**Looking through films with (11-20) faces for a wanted electron affinity**

Which of 14 films with (11-20) faces has an electron affinity of 3.96 eV, within 0.20 eV? The electron affinity is calculated with WC in SIESTA 5.4.2, one candidate at a time. Structures were relaxed beforehand with PBE.

Band gap for each candidate, from earlier calculations:

```json
[
  {"candidate": "CsK3Cl4(11-20)", "crystal structure": "R-3m", "film": "11.6 Å", "band gap (eV)": 4.58},
  {"candidate": "KCaCO3F(11-20)", "crystal structure": "P-6m2", "film": "12.9 Å", "band gap (eV)": 4.32},
  {"candidate": "LaYO3(11-20)", "crystal structure": "P3m1", "film": "5.7 Å", "band gap (eV)": 3.05},
  {"candidate": "InCuSeS(11-20)", "crystal structure": "P3m1", "film": "6.0 Å", "band gap (eV)": 0.48},
  {"candidate": "AlInCdO4(11-20)", "crystal structure": "R3m", "film": "5.0 Å", "band gap (eV)": 0.84},
  {"candidate": "ZnAlInO4(11-20)", "crystal structure": "R3m", "film": "6.6 Å", "band gap (eV)": 1.74},
  {"candidate": "BN(11-20)", "crystal structure": "wurtzite", "film": "6.4 Å", "band gap (eV)": 3.57},
  {"candidate": "Sn2Pb3SeS4(11-20)", "crystal structure": "R3m", "film": "8.5 Å", "band gap (eV)": 1.09},
  {"candidate": "AlInBAs3(11-20)", "crystal structure": "P3m1", "film": "5.9 Å", "band gap (eV)": 0.28},
  {"candidate": "AlGa2N3(11-20)", "crystal structure": "P3m1", "film": "6.4 Å", "band gap (eV)": 1.83},
  {"candidate": "GaAlAs2(11-20)", "crystal structure": "R3m", "film": "6.1 Å", "band gap (eV)": 0.34},
  {"candidate": "Ca2ClF3(11-20)", "crystal structure": "R3m", "film": "3.9 Å", "band gap (eV)": 5.87},
  {"candidate": "MgZnCdTe3(11-20)", "crystal structure": "P3m1", "film": "9.1 Å", "band gap (eV)": 1.92},
  {"candidate": "Mg3ZnO4(11-20)", "crystal structure": "P3m1", "film": "8.2 Å", "band gap (eV)": 2.35}
]
```

Within films with (11-20) faces, earlier results suggest that a larger band gap mostly means a smaller electron affinity. Candidates picked with that in mind.

For GaAlAs2(11-20), taken first, the calculated electron affinity is 4.81 eV.

The value is too high, so the next pick has a larger band gap. AlInCdO4(11-20), with 0.84 eV, gives 4.77 eV.

Since the last result is too high, tried AlGa2N3(11-20) (a larger band gap, 1.83 eV) and got 3.90 eV.

Match found: this is the crystal that was looked for. Search closed.